The question is which strain along [0001] under uniaxial stress brings the maximum zone-centre phonon frequency without LO shift of SiO2 (P3_121) to 1152.78 cm⁻¹, within 0.60 cm⁻¹. It is answered by PBEsol calculations carried out with VASP 6.6.1. Runs are available at 0, +1.2, +2.4 and +3.6 % and at no intermediate or further settings.

The first run, at +1.2 %, gives 1143.48 cm⁻¹.

Too low a value was obtained. With only one run the direction is unknown, so a second one is done at +3.6 %. It gives 1152.43 cm⁻¹. The result is within the tolerance, which ends the search. In total, two runs were needed.